**Finding the biaxial strain in the (001) plane that gives Mg2Cd2Te3Se (Fmm2) a chosen band gap**

Suppose we need the band gap of Mg2Cd2Te3Se (Fmm2) to be 1.30 eV, within 0.01 eV. We find the biaxial strain in the (001) plane that achieves this by calculating with PBEsol in GPAW 26.7.0 at one setting after another. Runs were not possible at arbitrary settings. We could use 0, +0.8, +1.6 and +2.4 % and no others.

At 0 %, the starting point, the calculation yields 1.32 eV. With the starting setting at one extreme and its result too high, the remaining options all lay in one direction. Following that direction, +0.8 % was run next and gave 1.30 eV. This meets the target within the tolerance, and the search stops here. All together, two runs were made.